**Finding a crystal with a target volume per atom among crystals of space group Pmm2**

Using the unnamed code with r2SCAN, we calculate the volume per atom of 9 crystals of space group Pmm2 one by one until one comes to 17.0 Å³, within 0.3 Å³.

The mean atomic masses of the candidates, known in advance, are:

```
candidate,mean atomic mass (u)
Zr2TaMoSi4,71.46
VW2MoC4,70.33
ZnAg6Si,92.59
MgZn5Te6,93.07
PtRu11,108.90
BaSrTi2O6,41.67
Zr3TiO8,37.46
HfTi2TaSi4,70.94
HfTi2VN4,47.65
```

In earlier results for crystals of space group Pmm2, the mean atomic mass and the volume per atom mostly rose together, with a higher mean atomic mass matching a larger volume per atom. This informs which candidate comes next. Starting with HfTi2VN4, we obtain 9.8 Å³. Since the value is below the target, we turn to Zr2TaMoSi4, with a higher mean atomic mass of 71.46 u. It returns 16.8 Å³. The result is close enough to 17.0 Å³, and this crystal completes the search.